**Search for a target Sommerfeld coefficient among crystals that contain copper**

Using PBEsol+DMFT in w2dynamics 1.1.5 on the bands of Quantum ESPRESSO 7.5, the Sommerfeld coefficient is calculated for candidates from a set of 12 crystals that contain copper, one after another, until one reaches 2.99 mJ/(K²·mol of atoms) within 0.09 mJ/(K²·mol of atoms). Before these calculations, the structures had been relaxed with r2SCAN. The DMFT results are for the paramagnetic state at 600 K.

From earlier calculations, the maximum instantaneous d-shell moment is known for every candidate. The values are shown below.

```
candidate	max. instantaneous moment of a d shell (μB)
TiCuW (P4/nmm)	1.619
NbCu6Mo (P4/mmm)	1.866
InCuPd2 (Heusler)	0.649
Nb4Cu3 (P6/mmm)	1.775
Nb3Cu4 (I4/mmm)	1.796
TiAlCu (Imma)	1.722
YCuO3 (cubic perovskite)	0.951
AlCuPd2 (Heusler)	0.661
In8CoCuPd2 (I4/mmm)	1.405
CoCuAgSn (Pmmm)	1.446
TiAl4Cu (I4/mmm)	1.701
Co2CuPtO4 (P2/c)	1.045
```

Earlier results for crystals that contain copper show that those with a larger maximum instantaneous d-shell moment mostly have a larger Sommerfeld coefficient. This guides the choice of candidates.

The first calculation is made for YCuO3 and yields 0.64 mJ/(K²·mol of atoms). The value falls short of the target. The next choice is TiAl4Cu, which has a larger maximum instantaneous d-shell moment of 1.701 μB, and the calculation gives 3.01 mJ/(K²·mol of atoms). This crystal meets the target of 2.99 mJ/(K²·mol of atoms) within the tolerance, and the search ends after two runs.